The task is to find the strain along [100] under uniaxial stress at which SiPb2 (Imm2) has a uniaxial stress of -0.50 GPa, within 0.06 GPa. Each trial is an LDA calculation in SIESTA 5.4.2. The calculations can be carried out only at the following settings: -1.5, -0.75, +0.75 and +1.5 %.

Starting at +0.75 %, the result is 0.30 GPa. As the current value is too high and more stretching needs more tensile stress, the search moves to -0.75 %. This gives -0.26 GPa. The straight line through the last pair of points crosses the target at about -1.39 %, so the next run is at -1.5 %, the nearest setting. It yields -0.48 GPa. This meets the target of -0.50 GPa within the tolerance, and the search ends after three runs.